In this example we search for a value of the biaxial strain in the (001) plane. At that value, the volume per atom of Fe3CoNi5Pt3 (Pmm2) should be 12.216 Å³, give or take 0.020 Å³. We use PBEsol in VASP 6.6.1 for every run. Keep in mind that only a few settings are available. They are 0, +1, +2 and +3 %.

Let us start with 0 %. The result is 11.902 Å³. The current value is too low. Here the physics helps, since stretching a crystal usually gives it more volume. The next setting is therefore +1 %. It gives 12.009 Å³. The last two runs define a straight line. That line hits the target near +2.9 %. We run at +3 %, the nearest setting, and obtain 12.207 Å³. That is what we wanted. The target of 12.216 Å³ is reached within the tolerance, and the search ends after three runs.